For CsRbO2 (Pmmn), the share of Cs replaced by Na is changed until the mean nearest-neighbour distance comes to 2.2022 Å, within 0.0070 Å. Method: r2SCAN. Program: VASP 6.6.1. Runs are available only at 0, 16.7, 66.7, 83.3 and 100 %.

At 83.3 %, the first run gives 2.0798 Å. That is too low. One run does not show which way to go. A second run is made at 16.7 %. It gives 2.1668 Å. The last step went the right way, but not far enough. The next run is at 0 %, further on. It gives 2.2008 Å. This meets the target of 2.2022 Å. No further runs.